Which of these 8 crystals that contain gold reaches a net spin moment per atom of 1.027 μB, within 0.040 μB? We find out by running LAK in VASP 6.6.1 on one candidate after another. The structures used here had already been relaxed with PBE. The table lists the density of states near the Fermi level of each candidate, as known from earlier calculations.

| candidate | DOS within 0.2 eV of the Fermi level (states/eV per atom) |
|---|---|
| FeNiAu2 (P4/mmm) | 0.91 |
| Ni3Au (Cu3Au type) | 1.17 |
| Mn2NiAuPb2 (R3m) | 0.40 |
| CoAg2Au (Pmm2) | 0.75 |
| Cs2MnAuCl6 (P-3m1) | 0.45 |
| CrAuTe2 (P-3m1) | 0.32 |
| NiAu (WC type) | 1.51 |
| Mn4Zn3Au (P4/mmm) | 0.40 |

We can use a trend from earlier results. For crystals that contain gold, the net spin moment per atom is mostly smaller where the density of states near the Fermi level is higher.

We begin with Ni3Au, which gives 0.602 μB. Since the result is below the target, we pick FeNiAu2, with a lower density of states near the Fermi level of 0.91 states/eV per atom. Result: 1.015 μB. Close enough to 1.027 μB. This crystal is the one we were after.